Effect of share of Mg replaced by Hf on the Poisson's ratio of MgB2 (P6/mmm), with a target value in view

At which share of Mg replaced by Hf does the Poisson's ratio of MgB2 (P6/mmm) reach 0.1376, within 0.0010? I answer this with PBEsol calculations in VASP. Runs are available at 0, 33.3, 66.7 and 100 % and at no other settings.

Starting at 33.3 %, I get 0.1753. Too high so far. I probe 100 % to see which way the value moves, and obtain 0.1383. It matches the target of 0.1376 within the tolerance. Search complete.